This report tracks a search for the biaxial strain in the (010) plane that brings the volume per atom of NaLiIr2O4 (P2/m) to 10.71 Å³ within 0.04 Å³, using PBE in Quantum ESPRESSO. Runs are possible only at -2.4, -1.2, 0, +1.2 and +2.4 %.

The first run, at 0 %, gives 10.91 Å³. It is known that stretching a crystal usually gives it more volume. With the value too high, the next setting is −1.2 %, and it gives 10.72 Å³. That lies within tolerance of the target of 10.71 Å³. The search ends after two runs.